### The pressure required for a set band gap in Y2O3 (P-3m1)

Problem: find the pressure for which the band gap of Y2O3 (P-3m1) equals 4.29 eV within a tolerance of 0.01 eV. Calculations use PBE in Quantum ESPRESSO 7.5. Consider only 0, 2.5, 5 and 10 GPa, since runs at any other setting are not possible here.

We begin at 2.5 GPa and obtain 4.21 eV.

The result falls short of the target. With only one run the direction is unknown, so we calculate at 10 GPa as well and obtain 4.30 eV.

The tolerance is satisfied, and the search is complete.